# Sheets that contain sulfur: a search by effective hole mass

The question is which of 11 sheets that contain sulfur has an effective hole mass of 3.5 mₑ, to within 0.1 mₑ. To answer it, we calculate the effective hole mass candidate by candidate, using r2SCAN+rVV10 in VASP. From earlier calculations we already know the band gap of each candidate. Here they are:

```
candidate,form,band gap (eV)
GeSnS3,single layer,2.23
GeSn2Se3S3,2 layers,0.69
SiSeS,3 layers,0.56
MgSnP2S6,2 layers,1.98
W2TeS3,2 layers,0.74
Sb4Te2Se3S,single layer,0.96
WSeS,2 layers,1.09
ScGe2SbS5,single layer,0.93
GaInS2,single layer,2.46
PtSn2Se3S3,single layer,1.25
SnS2,5 layers,1.83
```

Earlier results for sheets that contain sulfur show that those with a larger band gap mostly have a larger effective hole mass. We use this to guide our choice.

We begin with PtSn2Se3S3, and the result is 0.4 mₑ.

We are below the target, which points to a larger band gap. The next candidate is GaInS2, with a band gap of 2.46 eV, and it gives 3.5 mₑ.

This crystal meets the target of 3.5 mₑ, so no more candidates need to be checked. In total the search took two runs.